**Finding the share of As replaced by P that gives AlInAs2 (Cm) a target density**

We look for the share of As replaced by P that brings the density of AlInAs2 (Cm) to 4.054 g/cm³, with a tolerance of 0.070 g/cm³. Each run uses r2SCAN in VASP 6.6.1. For this task, you pick your runs from 0, 16.7, 50, 83.3 and 100 % and from nothing else.

The first run, at 100 %, gives 3.689 g/cm³. Since the first run sits at an end of the available range and falls short of the target, the search continues on the one side that is left. The next run uses 83.3 % and gives 3.883 g/cm³.

The direction is right and the step too small. A run at 50 %, further on, gives 4.253 g/cm³. No setting reaches the target of 4.054 g/cm³. The neighbouring settings 50 % and 83.3 % give results on either side of it, but neither lies within the tolerance. The closer one is 83.3 %, with 3.883 g/cm³. A straight line between the two results crosses the target at about 68 %.